The question addressed here is at which strain along [001] under uniaxial stress the mean nearest-neighbour distance of Au3Pd (I4/mmm) comes to 2.8713 Å within 0.0010 Å. Calculations with r2SCAN in VASP 6.6.1 provide the answer. Runs can be carried out at -1.5, -0.75, 0, +0.75 and +1.5 %, and at no other setting.

A first calculation at -0.75 % yields 2.8560 Å. Physical reasoning fixes the next step. The present value is too low, and stretching a crystal usually moves its atoms apart, so the search continues with +0.75 %, giving 2.8658 Å. Following a straight line through the two latest results leads to about +1.59 %. The nearest setting, +1.5 %, produces 2.8710 Å. The target of 2.8713 Å is thereby met within the tolerance, and the search ends after three runs.